## Finding the strain along [001] under uniaxial stress that gives ZnSe (zinc blende) a chosen volume per atom

For ZnSe (zinc blende), the question is which strain along [001] under uniaxial stress gives a volume per atom of 23.71 Å³ within 0.01 Å³. It is answered with PET-OMat-S calculations, run in UPET 0.3.1. The choice is limited to -2, -1, 0, +1 and +2 %, since these are the only settings at which runs can be made.

A first run is made at -2 %. It gives 23.50 Å³. Here the value is too low, and stretching a crystal usually gives it more volume. This points to -1 % as the next setting, which yields 23.57 Å³. A straight line through the last two runs reaches the target at about +1.0 %. The nearest available setting is +1 %, which gives 23.70 Å³. The target, 23.71 Å³, is reached within the tolerance, so the search ends.